The task in this exercise is to find the biaxial strain in the (0001) plane that brings the density of NiTe (NiAs type) to 8.406 g/cm³, to within 0.006 g/cm³, using SevenNet-l3i5 as implemented in SevenNet. Calculations are available only at the following settings: -1.5, -1, -0.5 and 0 %.

Starting at 0 %, the calculation yields 8.367 g/cm³. Recall that stretching a crystal usually lowers its density. The value so far being too low, the next run takes -1 %, and the result is 8.451 g/cm³. Fitting a straight line to the last two results puts the target at roughly -0.46 %. Running at -0.5 %, the nearest setting, gives 8.409 g/cm³. With this result inside the tolerance, the search ends after three runs.